Among 12 crystals that contain palladium, the task is to find one with a Fermi velocity of 8.7 ×10⁵ m/s, within 0.3 ×10⁵ m/s. The Fermi velocity is calculated with PBEsol in Quantum ESPRESSO 7.5, one candidate at a time.

Previous calculations provide the mean nearest-neighbour distance for all candidates, summarised here.

| candidate | structure | mean nearest-neighbour distance (Å) |
|---|---|---|
| Li2AlPd | F-43m | 2.613 |
| Ni3Pd | Cmmm | 2.534 |
| ZnIn2Pd | Pmm2 | 2.756 |
| MnPd | P4/mmm | 2.667 |
| PdGe | CsCl type | 2.701 |
| PdRu | P4/nmm | 2.628 |
| MnNiPd2 | Pmm2 | 2.574 |
| PdPt3 | R-3m | 2.750 |
| SrPdO2 | P4/mmm | 2.176 |
| TiAgPd2 | Heusler | 2.708 |
| ZnCd2Pd | Pmm2 | 2.769 |
| MgAgPdSn | F-43m | 2.829 |

For crystals that contain palladium, earlier results indicate that the Fermi velocity is mostly higher where the mean nearest-neighbour distance is larger. The choice of candidates follows this trend.

First, MgAgPdSn is calculated, giving 10.9 ×10⁵ m/s.

That is too high. A candidate with a smaller mean nearest-neighbour distance is needed, so TiAgPd2 (2.708 Å) comes next and gives 3.4 ×10⁵ m/s.

From the last two results, a straight line reaches the target at a mean nearest-neighbour distance of roughly 2.794 Å. The remaining candidate closest to this is ZnCd2Pd, at 2.769 Å, and it gives 9.6 ×10⁵ m/s.

A linear estimate from the last two results places the target near a mean nearest-neighbour distance of 2.760 Å. The closest remaining candidate is ZnIn2Pd (2.756 Å), which gives 8.7 ×10⁵ m/s.

With 8.7 ×10⁵ m/s, ZnIn2Pd meets the target of 8.7 ×10⁵ m/s. This took four runs.